Among 11 crystals of space group Imm2, we want one whose band gap comes to 6.2 eV, within 0.2 eV. The calculations use PBE0@PBE in GPAW 26.7.0, one candidate at a time. Before these calculations, the crystal structures had been relaxed with a different method, PBEsol. Here is the mean atomic mass of each candidate, which is already known:

| candidate | mean atomic mass (u) |
|---|---|
| In2BAsP2 | 62.9 |
| MgCd2Te3 | 105.3 |
| LaLuAl2O6 | 46.4 |
| Al2GaSbAs2 | 65.9 |
| BaSrZr2O6 | 50.3 |
| Mg2SnH2O5 | 24.9 |
| Mg2GeH2O5 | 20.3 |
| Mg3Se2S | 43.8 |
| MgZnHgTe3 | 112.2 |
| Al2GaSb3 | 81.5 |
| Mg2SiH2O5 | 15.9 |

Earlier results tell us something useful about crystals of space group Imm2: when the mean atomic mass is higher, the band gap is mostly smaller. This guides which candidate we pick.

The first candidate is Al2GaSbAs2, which gives 2.3 eV. Since the result is too low, the next candidate should have a lower mean atomic mass. We take Mg2SiH2O5 (15.9 u) and get 6.9 eV. Following a straight line through the two latest results, we want a mean atomic mass near 23.5 u. Mg2SnH2O5, with 24.9 u, is the closest one left. It gives 5.0 eV. With a straight line through the last two results, the target should be at a mean atomic mass of about 19.2 u. Nearest to that among the rest is Mg2GeH2O5, at 20.3 u, which gives 6.3 eV. This crystal matches the target of 6.2 eV, so we are done after four runs.